Finding the share of Al replaced by Ga at which Al4SbAs3 (P-43m) has a desired volume per atom

Using VASP with PBEsol, we searched for the share of Al replaced by Ga that brought the volume per atom of Al4SbAs3 (P-43m) to 24.330 Å³, within a tolerance of 0.020 Å³. Only the settings 0, 25, 50, 75 and 100 % were available for the calculations.

The first run, at 100 %, gave 24.131 Å³. An extreme setting was used first, and its result was too low. This left settings on one side only. Of these, 50 % was calculated next, with a result of 24.282 Å³. Drawing a straight line through the last two points gave an estimate of about 34 %. The nearest available setting was 25 %, which gave 24.366 Å³. Between 25 % and 50 %, two adjacent settings, the result crossed the target of 24.330 Å³ without either value falling within the tolerance. The nearest result, 24.366 Å³, was obtained with 25 %. By linear interpolation, the target corresponded to about 36 %.